This search concerns 11 crystals that contain germanium, of which one with a volume per atom within 0.50 Å³ of 20.83 Å³ is to be found. Each candidate is evaluated separately in UPET 0.3.1 with PET-OMat-S.

The mean atomic mass is known for all candidates, as shown in the table.

```
candidate	mean atomic mass (u)
Ge2Sb2Te4Se (Cm)	108.7
Ni3PdSi3Ge (Pm)	54.9
CaZrNi4Ge4 (C2/m)	65.7
Na2NiGeO4 (P-3m1)	30.2
Si10GeSn8C (P1)	65.8
SiGe5N8 (R-3m)	35.9
Si2GeN4 (P1)	26.4
Si3Ge5 (Pmm2)	55.9
SiGe (P3m1)	50.4
HfPtGe (half-Heusler)	148.7
Hf3TaSiGe (Ama2)	136.2
```

In earlier results for crystals that contain germanium, the mean atomic mass and the volume per atom mostly rise together: a higher mean atomic mass goes with a larger volume per atom. This trend is used in selecting the next candidate.

The search begins with Ge2Sb2Te4Se, giving 31.60 Å³. As the last result is too high, SiGe5N8, with a lower mean atomic mass (35.9 u), was calculated next and gave 9.91 Å³. A straight line through the last two results put the target at a mean atomic mass of about 72.6 u. Of the remaining candidates, Si10GeSn8C came nearest (65.8 u) and gave 24.62 Å³. A linear estimate from the last two points places the target near a mean atomic mass of 58.1 u. The closest remaining candidate is Si3Ge5, at 55.9 u, which yielded 22.39 Å³. Joining the last two results by a straight line, the target corresponds to a mean atomic mass of approximately 49.0 u. The calculation for SiGe, the nearest remaining candidate at 50.4 u, gave 21.98 Å³. The search was ended without a match. On the basis of the results so far and the rule that guided the search, the wanted crystal is expected to have a mean atomic mass between 35.9 u and 50.4 u, but none of the untried candidates falls in that range. The closest result was obtained for SiGe, at 21.98 Å³.